**Biaxial strain in the (010) plane as a means of setting the density of B2AsN (C2/m)**

Using VASP 6.6.1 with PBEsol, we determine the biaxial strain in the (010) plane at which the density of B2AsN (C2/m) comes to 4.158 g/cm³, allowing a tolerance of 0.020 g/cm³. Runs are limited to -3, -1.5, 0, +1.5 and +3 %, and no intermediate settings are available.

Starting at 0 %, we obtain 4.258 g/cm³. So far the value is too high. It is known that stretching a crystal usually lowers its density. The search therefore moves to +3 %, which gives 4.062 g/cm³. A straight line through the last two runs reaches the target at about +1.5 %. The nearest available setting is +1.5 %, which gives 4.155 g/cm³. With this, the target of 4.158 g/cm³ is met within the tolerance, and the search stops here.

The runs described above are listed in the table below in the order in which they were carried out.

\begin{tabular}{lr}
\hline
strain (\%) & density (g/cm³) \\
\hline
0 & 4.258 \\
3 & 4.062 \\
1.5 & 4.155 \\
\hline
\end{tabular}